Required pressure for a target lattice parameter a in Cs2PbCl6 (Fm-3m)

We need the pressure that brings the lattice parameter a of Cs2PbCl6 (Fm-3m) to 10.5989 Å, within 0.0900 Å. Runs are made with PW91 in VASP 6.6.1. Results can be obtained only for 0, 1.5, 3 and 6 GPa.

The first run is at 0 GPa. It gives 10.8156 Å. It is known that pressure usually shortens the lattice parameters. The value is too high, so 3 GPa is the next setting. It gives 10.1244 Å. The last two points, joined by a straight line, hit the target near 0.9 GPa. Next run: 1.5 GPa. Result: 10.3685 Å. The search ends without a match. 0 GPa and 1.5 GPa are neighbours, and their results bracket 10.5989 Å. Both miss the tolerance. The closest is 0 GPa at 10.8156 Å. Linear interpolation puts the target near 0.7 GPa.